## Selection among crystals of space group P2_1/c that contain oxygen by density

Objective: identify which of 13 crystals of space group P2_1/c that contain oxygen has a density of 6.83 g/cm³, within 0.10 g/cm³. The density is calculated with SevenNet-0+D3(BJ) in SevenNet 0.13.0, one candidate at a time.

The table below gives the mean atomic mass of every candidate, which is known beforehand.

| candidate | mean atomic mass (u) |
|---|---|
| BaLa2ZrO6 | 60.2 |
| CaLa2ZrO6 | 50.5 |
| LuScAl2O6 | 37.0 |
| YTaO4 | 55.6 |
| SrLa2ZrO6 | 55.3 |
| LaScAl2O6 | 33.4 |
| ScAl2BiO6 | 40.4 |
| MgNb2O6 | 34.0 |
| La2ZrPbO6 | 67.2 |
| ScAl2InO6 | 31.0 |
| HfTiPb2O6 | 73.7 |
| NaCO2 | 16.7 |
| ZrHfO4 | 55.6 |

For crystals of space group P2_1/c that contain oxygen, earlier results show that those with a higher mean atomic mass mostly have a higher density. The next candidate is chosen on this basis. First run: MgNb2O6, giving 4.88 g/cm³. The last value is too low. Moving to a higher mean atomic mass, the next candidate is SrLa2ZrO6, with 55.3 u. It gives 5.84 g/cm³. Since the value falls short of the target, BaLa2ZrO6 is chosen next for its higher mean atomic mass of 60.2 u. Result: 5.87 g/cm³. To raise the value, a crystal with a higher mean atomic mass is taken: La2ZrPbO6, at 67.2 u. Its result is 6.80 g/cm³. The target of 6.83 g/cm³ is met by this crystal, and the search stops here.